## Setting the mean nearest-neighbour distance of TaPtSe4 (P2/m) with the pressure: a worked example

Here is our question. At which pressure does the mean nearest-neighbour distance of TaPtSe4 (P2/m) reach 2.5460 Å, within 0.0005 Å? We answer it with PBE+D3(BJ) calculations in VASP. Keep in mind that only a few settings are available. They are 0, 1, 2 and 3 GPa.

First we try 0 GPa. We obtain 2.5562 Å.

The current value is too high. Here the physics helps, since pressure usually brings the atoms closer together. The next setting is therefore 2 GPa. It gives 2.5491 Å.

A straight line through the two latest points crosses the target at roughly 2.9 GPa. So we go to 3 GPa, the nearest setting. This gives 2.5459 Å.

This value lies within the tolerance. The search ends after three runs.

Let us gather all the runs in one place. The table below shows them in the order they were made.

| pressure (GPa) | mean nearest-neighbour distance (Å) |
|---|---|
| 0 | 2.5562 |
| 2 | 2.5491 |
| 3 | 2.5459 |